At which pressure would the lattice parameter c of Ni7IrSi8 (Cm) come to 5.633 Å, within 0.003 Å? We answered this with PBEsol runs in GPAW. Only the settings 0, 2, 4 and 6 GPa were accessible to the calculations.

The first run, at 0 GPa, gave 5.655 Å. 2 GPa came next and gave 5.632 Å. It was chosen because the value had been too high and pressure usually shortens the lattice parameters. That result lay close enough to the target of 5.633 Å, so no further runs were made. Between the runs, interpolation gave about 1.91 GPa for exactly 5.633 Å.